Using PET-OMat-S in UPET, candidates among 16 crystals that contain carbon are calculated one by one until one has a transverse speed of sound within 0.100 km/s of 6.715 km/s. Known in advance is the mean atomic mass of every candidate:

| candidate | mean atomic mass (u) |
|---|---|
| TaNbCN (R-3m) | 74.97 |
| ZrAlC2 (P4/mmm) | 35.56 |
| TaNbV2CN3 (P4mm) | 53.72 |
| Ta2W4CN5 (P3m1) | 98.28 |
| WMoC (I4_1md) | 97.27 |
| TaCrC2 (P-6) | 64.24 |
| Hf2Ta2NbCN4 (Cm) | 87.98 |
| ZrTa4C5 (C2/m) | 87.51 |
| TaSi2C3 (P3m1) | 45.53 |
| Cr4GaSiC2 (P-6m2) | 41.23 |
| Ta2WC3 (P-3m1) | 96.96 |
| TiVWC2 (R3m) | 61.33 |
| Sc2Fe3Ru3C2 (P-4m2) | 58.47 |
| SiC5N8 (R-3m) | 14.30 |
| Ti2VC3 (Immm) | 30.45 |
| Si8Ge3C5 (Cm) | 31.41 |

Among crystals that contain carbon, a higher mean atomic mass has mostly gone with a lower transverse speed of sound in earlier results, so the search uses this as a guide. Candidate one, WMoC, has a transverse speed of sound of 3.518 km/s. The result lies below the target, so SiC5N8, whose mean atomic mass is lower at 14.30 u, is tried. It gives 6.702 km/s. The search therefore ends here, after two runs, with the crystal that reaches 6.715 km/s.